### Searching among crystals that contain tellurium for a crystal with a prescribed elastic constant C12

Which of 10 crystals that contain tellurium has an elastic constant C12 of 22.19 GPa, to within 2.00 GPa? To answer this, the elastic constant C12 is calculated candidate by candidate with MACE-MPA-0, using MACE.

Earlier calculations provide the volume per atom for every candidate, and these values are collected in the table below.

| candidate | structure | volume per atom (Å³) |
|---|---|---|
| Mn2TeSe | R3m | 29.478 |
| Ba6SiTeN2 | P-6m2 | 32.049 |
| HgPt2Te3 | P-3m1 | 26.216 |
| AgTe3 | Im-3m | 28.965 |
| CdTe | rock salt | 28.993 |
| NaLiGeTeO6 | R3 | 12.491 |
| TlCuTe2 | P-4m2 | 32.501 |
| LaYCu2Te2O2 | P4mm | 19.748 |
| Sr2ZnTeO6 | Fm-3m | 13.158 |
| GdTlTeSe | R3m | 33.168 |

For crystals that contain tellurium, earlier results indicate that a larger volume per atom mostly comes with a lower elastic constant C12, so the next candidate is picked accordingly. As the first candidate we take GdTlTeSe. Its elastic constant C12 comes out at 13.05 GPa. To raise the value toward the target, a crystal with a smaller volume per atom is chosen next: Mn2TeSe, at 29.478 Å³, which gives 27.85 GPa. From the last two results on a straight line, the target lies at about 30.889 Å³ in volume per atom. The run on Ba6SiTeN2 (32.049 Å³) gives 20.98 GPa. This lies within the tolerance around the target of 22.19 GPa, so this crystal is the one sought, found after three runs.